### Which share of H replaced by I brings the mean nearest-neighbour distance of LiH (rock salt) to its target value

Our aim was to locate the share of H replaced by I at which LiH (rock salt) has a mean nearest-neighbour distance of 2.626 Å, allowing a deviation of 0.050 Å, and we did this through a series of PBEsol calculations in Quantum ESPRESSO. Our runs are restricted to 0, 25, 50, 75 and 100 %, which means any answer must come from among these points.

Our starting point was 100 %, where the calculation gave 2.951 Å. Since the first result was too high and had come from a setting at the edge of the range, every remaining candidate lay on a single side of it. The search moved to 75 %, and this run gave 2.852 Å. A straight line through the last two runs reaches the target at about 18 %. The nearest available setting is 25 %, and the run there gave 2.495 Å. A linear estimate from the latest two points places the target at roughly 43 %, and the run at the nearest setting, 50 %, returned 2.657 Å. Since this is within the tolerance, the search was complete.

The table below lists all runs described so far, in the order in which they were made.

| share replaced (%) | mean nearest-neighbour distance (Å) |
|---|---|
| 100 | 2.951 |
| 75 | 2.852 |
| 25 | 2.495 |
| 50 | 2.657 |